**Adjusting biaxial strain in the (100) plane to reach a chosen mean nearest-neighbour distance in TaNbV2O10 (Pm)**

This search looks for the biaxial strain in the (100) plane at which TaNbV2O10 (Pm) reaches a mean nearest-neighbour distance of 1.759 Å, within 0.002 Å. I ran the calculations with PBEsol in VASP. Only the settings -2.4, -1.2, 0, +1.2 and +2.4 % are open to me for calculations.

The first run, at 0 %, gave 1.780 Å. The value so far is too high. Since stretching a crystal usually moves its atoms apart, I moved to -1.2 %, which gave 1.769 Å. From a straight line through the last two runs I expected the target near -2.3 %. The run at -2.4 %, the nearest setting, gave 1.760 Å. The result lies within the tolerance of the target, so no further runs are needed.